Calculations with PBEsol, run in VASP 6.6.1, can tell us at which share of Hf replaced by Zr the formation energy of Hf3Sn3N8 (R-3m) comes to -0.77 eV/atom, within a tolerance of 0.01 eV/atom. It helps to keep in mind that the calculations cover just 0, 33.3, 66.7 and 100 %, and nothing beyond these settings.

We begin at 66.7 %, which gives -0.79 eV/atom. Since the result lies below the target and one run says nothing about the trend, a second run follows at 100 %. The result is -0.76 eV/atom.

This is close enough to the target of -0.77 eV/atom, so the search stops after two runs. Between the calculated points, the exact value of -0.77 eV/atom would fall at roughly 88.9 %.